This search uses r2SCAN+rVV10 in the unnamed plane-wave code to find out at which share of Se replaced by S the lattice parameter a of InSe (R3m) comes to 3.9434 Å, within 0.0080 Å. Runs can be done only at 0, 25, 50, 75 and 100 %, and at no other settings.

At 100 %, the first result is 3.8723 Å. Run one used an extreme setting, and its value was too low. That leaves settings on one side only, and 75 % comes next, giving 3.9103 Å. A straight line through the last two runs reaches the target at about 53 %. The nearest available setting is 50 %, which gives 3.9487 Å. That falls within tolerance, which finishes the search in three runs.